This section records a search for the biaxial strain in the (001) plane that brings the minimum direct gap of ZnTe (zinc blende) to 0.957 eV, with a tolerance of 0.010 eV. All runs use PBE in Elk. Calculations are available only at the following settings: -1.2, 0, +1.2 and +2.4 %.

The first setting tried is 0 %, and the value there is 1.071 eV.

Too high so far. To find out which way to move, a second run is made at +1.2 %, and it yields 0.961 eV. As this falls within the tolerance, the search is complete.